### Finding a wanted substitution energy among sulfur-doped crystals that contain phosphorus

The task is to find which of 8 sulfur-doped crystals that contain phosphorus has a substitution energy of -0.4 eV, within 0.1 eV. The substitution energy is calculated for one candidate at a time, with PBE in the unnamed plane-wave code.

Each candidate already has a calculated distance to the site's neighbours. The values are as follows.

\begin{tabular}{lrrr}
\hline
candidate & crystal structure & defect & mean distance to neighbours (Å) \\
\hline
Ga4Sb2AsP & Pm & S-doped, cell of 32 atoms & 2.5281 \\
NaSnP & Cmc2\_1 & S-doped, +1\% biaxial strain in the (10-10) plane, cell of 24 atoms & 2.8370 \\
In2AsP & P-4m2 & S-doped, cell of 32 atoms & 2.6823 \\
Sc8P3I3 & C2/m & S-doped, cell of 28 atoms & 2.5256 \\
Nb4AsP3 & Cc & S-doped, cell of 32 atoms & 2.5636 \\
Al7As5P2 & R3m & S-doped, cell of 42 atoms & 2.4585 \\
TaWMoP3 & P3m1 & S-doped, cell of 24 atoms & 2.5041 \\
GaAlP2 & R3m & S-doped, cell of 28 atoms & 2.4687 \\
\hline
\end{tabular}

Earlier results for sulfur-doped crystals that contain phosphorus show a trend. Those with a larger distance to the site's neighbours mostly have a lower substitution energy. This guides the choice. The rule applies only to sulfur-doped crystals that contain phosphorus. The search starts with S-doped Ga4Sb2AsP. The result is 0.2 eV. This lies above the target. The search moves to a larger distance to the site's neighbours. The candidate is S-doped Nb4AsP3 (2.5636 Å), and it gives -0.1 eV. That is too high. The next candidate has a larger distance to the site's neighbours. It is S-doped In2AsP, with a distance to the site's neighbours of 2.6823 Å. It gives 0.0 eV. Against the rule of thumb, S-doped In2AsP moved the value away from the target. The distance to the site's neighbours does not settle everything. The search carries on. To lower the result, S-doped NaSnP is taken next, with a larger distance to the site's neighbours of 2.8370 Å. It gives -0.4 eV. This is the crystal sought. The search is complete.